**Searching crystals of three elements for one with a wanted density**

Here is how I searched the 11 crystals of three elements for one with a density of 6.74 g/cm³, to within 0.30 g/cm³. Each density was calculated separately with PET-OMat-S in UPET.

For every candidate the mean atomic mass was already available, as the table below shows.

```
candidate,mean atomic mass (u)
ZrMoN2 (P4/mmm),54
ScInN2 (Pmmn),47
Ta3AgW4 (Pm),173
Zn2CdTe3 (P6_3mc),104
Cd5Te4S (I4/mmm),110
Li2InSb (P4/mmm),63
ZrHf3Se8 (P2/m),105
Hf3VN4 (Imm2),80
Co2NiPd (P2_1/m),71
CoWGe (P-62m),105
MoSnO5 (Pmn2_1),42
```

In earlier results for crystals of three elements, the ones with a higher mean atomic mass mostly have a higher density too, so I picked candidates with that in mind. I started with Zn2CdTe3, whose density came out at 5.46 g/cm³. The value fell short, so I went on to Cd5Te4S, whose mean atomic mass of 110 u is higher. It came out at 6.65 g/cm³. That matches 6.74 g/cm³, so this crystal is the one the search was after.